At which biaxial strain in the (11-20) plane does the density of Mg2Zn3CdO6 (P3m1) reach 5.90 g/cm³, within 0.02 g/cm³? This is answered here by calculations with PBE in VASP. The runs were limited to -1, 0, +1 and +2 %, and any answer has to be chosen from among these settings.

Run one is made at -1 %. It gives 6.02 g/cm³. Because stretching a crystal usually lowers its density, a result that is too high tells us which side to search on. The next run uses +1 % and gives 5.87 g/cm³. With the target bracketed by the runs at -1 % and +1 %, the next setting is 0 %, between them. This gives 5.95 g/cm³. Here the target falls in a gap. The results for the neighbouring settings 0 % and +1 % lie on either side of 5.90 g/cm³, and neither is within the tolerance. The nearest is +1 %, which gives 5.87 g/cm³. A linear estimate between the two places the target at roughly +0.6 %.

The following table gathers the runs from the text above, kept in the order in which they were done.

\begin{tabular}{lr}
\hline
strain (\%) & density (g/cm³) \\
\hline
-1 & 6.02 \\
1 & 5.87 \\
0 & 5.95 \\
\hline
\end{tabular}